Goal: a bulk modulus of 131.6 GPa, to within 10.0 GPa. The candidates are 13 crystals of space group C2/m. SevenNet-0 calculations in SevenNet 0.13.0 are run for one at a time.

Each candidate has a known volume per atom. These values come from earlier calculations and are listed below.

```
candidate  volume per atom (Å³)
Zr5C2N3                  12.683
Zr6Al2CO                 17.744
HfW3Mo2N6                10.419
Ca2HfRuO6                12.485
Nb2W3                    16.940
Ti3Al2Ga                 16.006
YAl2InN4                 11.275
LiInO                    16.835
CoW7                     15.647
LaScCu2O4                15.631
Ca2LaRuO6                14.215
Li3Al2Bi2                23.455
LuGaO3                   13.171
```

For crystals of space group C2/m, earlier results help. When the volume per atom is larger, the bulk modulus is mostly lower. The choice follows this trend.

For LaScCu2O4, the first candidate, the calculation gives 105.0 GPa.

Below target, so the search turns to a smaller volume per atom. Ca2LaRuO6 has 14.215 Å³ and gives 119.0 GPa.

Draw a straight line through the last two results. It reaches the target near a volume per atom of 12.941 Å³. The closest remaining candidate is LuGaO3 (13.171 Å³), which gives 132.5 GPa.

It meets the tolerance. This crystal is the answer, found after three runs.